For Si5SnC6 (R3), we search for the strain along [0001] under uniaxial stress that gives a volume per atom of 10.91 Å³ within 0.01 Å³, calculating each setting with r2SCAN in VASP 6.6.1. Keep in mind that calculations are available only at -3, -2, -1 and 0 %, so the answer has to be one of these settings.

The calculation at 0 % comes out at 11.16 Å³. So far the result is too high. Recall that stretching a crystal usually gives it more volume. Following that, we try -2 % next and obtain 10.99 Å³. The linear estimate through the last two runs is about -2.9 %. At -3 %, the nearest setting available, the result is 10.90 Å³. That is close enough to the target of 10.91 Å³, and the search ends after three runs.